### A search of mercury-doped crystals for a specified change in volume per atom

Using PBEsol in VASP, the change in volume per atom is calculated for one candidate after another, in order to find which of 10 mercury-doped crystals reaches 2.3 % within 0.1 %.

The values of distance to the site's neighbours from earlier calculations are collected in the following table.

| candidate | crystal structure | defect | mean distance to neighbours (Å) |
|---|---|---|---|
| SrAg4BiSb | R3m | Hg-doped, cell of 28 atoms | 3.157 |
| Cu2O | Pn-3m | Hg-doped, cell of 24 atoms | 2.425 |
| AlGaAsN | R3m | Hg-doped, cell of 28 atoms | 2.509 |
| In2Cd3SnO8 | Cm | Hg-doped, cell of 28 atoms | 2.485 |
| Al10WMo | P312 | Hg-doped, cell of 36 atoms | 2.823 |
| Hf2InC | P6_3/mmc | Hg-doped, cell of 32 atoms | 3.191 |
| Al2Ga3InN6 | P3m1 | Hg-doped, cell of 36 atoms | 2.262 |
| Ga4InSb5 | R3m | Hg-doped, cell of 30 atoms | 2.755 |
| NaLaO2 | R-3m | Hg-doped, cell of 28 atoms | 2.755 |
| AlGaInAs3 | Pmm2 | Hg-doped, cell of 24 atoms | 2.610 |

Among mercury-doped crystals, the change in volume per atom has in earlier results mostly fallen as the distance to the site's neighbours rises, and the search is guided accordingly. The first candidate is Hg-doped AlGaInAs3, whose change in volume per atom comes out as -0.2 %. As the value falls short of the target, the next candidate should have a smaller distance to the site's neighbours. This is Hg-doped Al2Ga3InN6, at 2.262 Å, which gives 2.3 %. The search is thus complete: this crystal meets the requirement within the tolerance.